Let's find which of 10 crystals of four elements reaches a band gap of 3.162 eV, within 0.100 eV. The band gap of each candidate comes from LDA in SIESTA, one at a time. We took the structures as relaxed with PBEsol and then ran the calculations on them.

The mean atomic mass of every candidate is known in advance, so here it is.

```
candidate     structure  mean atomic mass (u)
NbGaCu4O8         I-4m2                 38.91
HfTa2Nb2N5         Amm2                 79.62
Al2Ga3BN6            Cm                 29.83
K2TaNbO6         P4/mmm                 44.80
Ge4TeSe4S3         P3m1                 69.18
YScInN3            Imm2                 48.45
Li2TaNbO6            C2                 38.37
PdPtSiGe         Pmn2_1                100.55
Mn2Co2SiGe        P-6m2                 54.74
Cs2Pb2Br3Cl3       Pmmm                102.63
```

Earlier results for crystals of four elements show that those with a higher mean atomic mass mostly have a smaller band gap. That gives us a way to choose the next candidate.

1. So we try YScInN3 first, and the band gap is 1.057 eV.
2. The value is below the target, so we move to Al2Ga3BN6, with its lower mean atomic mass of 29.83 u. It gives 3.185 eV.

Since the result is within the tolerance of the target value, this is the crystal we wanted.